We search for the biaxial strain in the (100) plane that brings the strain normal to the plane of Si (Cmcm) to 2.4 % within 0.2 %, using spline MEAM in LAMMPS 22 Jul 2025. The available runs cover -3, -1.5, +1.5 and +3 % and no settings in between.

A first calculation at +3 % returns -1.7 %. The current result is too low, and a crystal that is stretched in a plane usually gets thinner across it. The search therefore tries +1.5 % next and obtains -1.1 %. The last step goes the right way but not far enough, so the next run moves on to -3 %. It gives 2.4 %. That result meets the tolerance, and the search ends after three runs.